## Worked exercise: setting the surface energy of MgNiO2 (R-3m) through the thickness of a film with (11-20) faces

Task: find the thickness of a film with (11-20) faces that gave MgNiO2 (R-3m) a surface energy of 2.013 J/m², to within 0.003 J/m². The calculations were done with PBEsol in VASP. Calculations were limited to the settings 4.5, 6, 7.4 and 8.9 Å.

At 8.9 Å, the first calculation gave 2.033 J/m².

With the first run at the end of the available range and its result too high, every remaining candidate lay on one side. We took 7.4 Å next and obtained 2.021 J/m².

Moving the right way but not far enough, we took a further step to 4.5 Å. It gave 1.893 J/m².

The runs at 4.5 Å and 7.4 Å fell on either side of the target. A run at 6 Å, between them, gave 2.014 J/m².

With the result inside the tolerance around the target of 2.013 J/m², the search finished after four runs.